## Determination of the biaxial strain in the (110) plane at which Ge4SnTe2Se3 (I4mm) attains a prescribed strain normal to the plane

This problem asks for the biaxial strain in the (110) plane that brings the strain normal to the plane of Ge4SnTe2Se3 (I4mm) to 0.06 %, within 0.01 %. Each run is an r2SCAN calculation in VASP. Calculations can be carried out only at the following settings: -2, -1, +1 and +2 %.

The search begins at +1 %, where the result is −0.06 %. It is known that a crystal that is stretched in a plane usually gets thinner across it. As the value so far is too low, the next setting lies on the side this indicates, and the run at −1 % gives 0.06 %. The result agrees with the target of 0.06 % within the tolerance, so the search is complete after two runs.